WSe2 (P6_3/mmc): the number of layers that gives the wanted electron affinity

The number of layers at which the electron affinity of WSe2 (P6_3/mmc) reaches 4.076 eV, within 0.020 eV, is sought by calculations with LDA in SIESTA. Relaxation of the structures had been carried out beforehand with PBE+D3(BJ). No settings other than 1, 2, 3 and 4 layers were considered in the runs.

The first calculation, at 1 layer, results in 3.881 eV. The first run was made at the extreme setting and gave a value that is too low, so only settings on one side remain. The next run, at 2 layers, gives 4.070 eV. This is within the tolerance, and the search is ended.